The question was at which biaxial strain in the (0001) plane the strain normal to the plane of Hf2Ru2AsP (P-6) came to 2.14 %, within 0.20 %. This was answered by LDA calculations in VASP. Only the settings -2, -1, +1 and +2 % were available for runs.

The first run, at +2 %, gave -2.01 %. The value so far was too low. Since a crystal that is stretched in a plane usually gets thinner across it, the next run used -1 %, on the side this pointed to, and gave 1.02 %. A straight line through the last two runs reached the target at about -2.1 %. The nearest available setting was -2 %, which gave 2.06 %. This result was close enough to the target of 2.14 %, within the tolerance, and the search was finished.

Runs, in the order made:

```
strain (%)  normal strain (%)
2                       -2.01
-1                       1.02
-2                       2.06
```